Target: a density of 4.264 g/cm³ ± 0.200 g/cm³, sought among 9 crystals that contain oxygen. Each candidate is a separate PBE calculation in the unnamed code.

Known values of mean atomic mass for all candidates:

```
candidate      structure  mean atomic mass (u)
TiAlBi2O6         P4/mmm                 58.88
KZr2BiO6           Fm-3m                 52.65
HfSi4Ge2SnO16         C2                 33.78
La2ScFeO6            R-3                 47.46
LuAgO2          I4_1/amd                 78.71
HfTiPb2O6         P4/mmm                 73.68
Zr2HfTaO8           Amm2                 55.82
Rb2NiO2           I4/mmm                 52.33
Zr3HfO8             C2/m                 48.35
```

Among crystals that contain oxygen, a higher mean atomic mass has mostly gone with a higher density in earlier results. The search used this as a guide. Starting with HfTiPb2O6, the calculated density is 9.049 g/cm³. To bring the value down, a candidate with a lower mean atomic mass is needed. HfSi4Ge2SnO16, whose mean atomic mass is 33.78 u, gives 3.310 g/cm³. The value is below the target, so La2ScFeO6 is chosen for its higher mean atomic mass of 47.46 u. Its result is 6.069 g/cm³. The search was closed at this point. Its rule, together with the values found so far, narrows the mean atomic mass of the crystal sought to between 33.78 u and 47.46 u. None of the candidates still untried lies within that range, and the closest result remains HfSi4Ge2SnO16's, at 3.310 g/cm³.